This entry seeks, among 12 crystals that contain magnesium, one with a formation energy of -2.3629 eV/atom, within 0.0900 eV/atom. The formation energy is calculated for one candidate at a time with PBEsol in VASP 6.6.1. Earlier calculations give the volume per atom of each candidate, as listed below.

| candidate | structure | volume per atom (Å³) |
|---|---|---|
| Mg3ZnS2O2 | Cmmm | 13.718 |
| MgZnAg6 | P4/mmm | 16.434 |
| MgCd5SeS5 | P3m1 | 24.977 |
| Mg2ZnGeS4 | P4mm | 17.439 |
| MgZnAlGa3O8 | R3m | 10.196 |
| MgSnPb3S5 | I4mm | 24.071 |
| MgZn2TeS2 | P3m1 | 23.161 |
| Mg3Zr2O7 | I4/mmm | 13.103 |
| Mg2HfTiO6 | I4/m | 11.170 |
| Mg2ZnO3 | I4/mmm | 9.482 |
| Mg2Zn3CdSe6 | P3m1 | 24.603 |
| Sr4MgZr3O10 | I-4m2 | 16.860 |

For crystals that contain magnesium, earlier results show that the formation energy is mostly higher where the volume per atom is larger. This rule guides which candidate comes next.

MgZn2TeS2 comes first. Its formation energy is -0.8208 eV/atom. Since the result exceeds the target, Mg3ZnS2O2 follows, its volume per atom being smaller at 13.718 Å³. The result is -1.5346 eV/atom. Too high a value calls for a smaller volume per atom. The candidate Mg2ZnO3, with 9.482 Å³, is calculated next and gives -2.3484 eV/atom. This crystal matches the target of -2.3629 eV/atom and is the one that was looked for. The search ends after three runs.